We determine, through calculations with PBEsol in VASP, the biaxial strain in the (001) plane at which the volume per atom of ZrHfO4 (P-4m2) equals 11.506 Å³ within 0.040 Å³. Only the settings 0, +1.5, +3 and +4.5 % were available for the calculations, and any answer must be drawn from them.

We begin at 0 %, which yields 10.943 Å³. The value so far was too low. Because stretching a crystal usually gives it more volume, the next run used +3 %, which gave 11.488 Å³. The value is therefore acceptable, and the search concludes after two runs in total.